Target: maximum zone-centre phonon frequency without LO shift of GaN (wurtzite) equal to 686.60 cm⁻¹ within 2.00 cm⁻¹, varying biaxial strain in the (0001) plane. Method PBEsol, code VASP. The setting can only take the values -2, -1, 0, +1 and +2 %.

At 0 % the result is 677.11 cm⁻¹. Too low. With a single point the direction is unknown, so a second run at -1 %: 686.33 cm⁻¹. That is within the tolerance of the target, so the search stops here after two runs.